**Searching crystals that contain manganese for a target mean nearest-neighbour distance**

Which of 9 crystals that contain manganese has a mean nearest-neighbour distance of 1.915 Å, within 0.030 Å? The mean nearest-neighbour distance is calculated for one candidate at a time with PBE in the unnamed plane-wave code.

For all candidates the mean atomic mass is known in advance.

```
candidate       structure  mean atomic mass (u)
MnFe4Ni11              Cm                 57.75
Mn2HgGe              Pmmm                 95.77
ZrMnF6              Fm-3m                 32.52
Mn2NiPd            P4/mmm                 68.75
MnAl               P4/mmm                 40.96
Ti2MnNiO6              R3                 30.54
Li2MnF6          P4_2/mnm                 20.31
Mn4Al4CoNi3Si4      P-43m                 42.19
Mn3Co3Sn2            Amm2                 72.38
```

Earlier results for crystals that contain manganese show that a higher mean atomic mass mostly goes with a larger mean nearest-neighbour distance. This guides the choice among the candidates. The first candidate is Mn4Al4CoNi3Si4. Its mean nearest-neighbour distance comes out at 2.434 Å. Since this exceeds the target, the search moves to a lower mean atomic mass. Li2MnF6 has 20.31 u and gives 1.881 Å. The linear estimate from the last two results is a mean atomic mass of about 21.66 u. Among the remaining candidates, Ti2MnNiO6 is nearest, with 30.54 u. The result is 1.911 Å. Its value meets the target of 1.915 Å. This is the crystal that was looked for.